Finding a target formation energy among crystals of four elements

Which of the 13 crystals of four elements reaches a formation energy of -0.43 eV/atom, within 0.10 eV/atom? The candidates are calculated in turn with PBE, using CP2K 2026.2. Values of the volume per atom from earlier calculations are available for all candidates and are listed below.

```
candidate	structure	volume per atom (Å³)
NiPtSiGe	Pmn2_1	14.747
Sr2ZrHfO6	C2/m	14.113
Zr2NbCN2	I4mm	11.933
La2GaBiBr3	P4/mmm	34.608
ZrTaZnPt	P4mm	17.633
Ga4SbAsP2	R3m	23.958
Ga4SbAs2P	Cm	24.712
LaLu2YO6	P4/mmm	15.091
CaLa2HfO6	P2_1/c	14.729
ZrTi2MoSi4	Pm	15.436
Zr2SiGeO8	Pmmm	11.236
CaZnAsI	R3m	31.106
ZrSi2GeO8	P2/m	9.715
```

For crystals of four elements, earlier results indicate that a larger volume per atom mostly goes with a higher formation energy, and the choice of candidates is guided by this.

1. The search opens with Ga4SbAsP2. Its formation energy is -0.30 eV/atom.
2. This is too high, so a crystal with a smaller volume per atom is chosen next: ZrTaZnPt, with a volume per atom of 17.633 Å³. It gives -0.34 eV/atom.

This crystal is therefore the one that was sought, and the search ends here.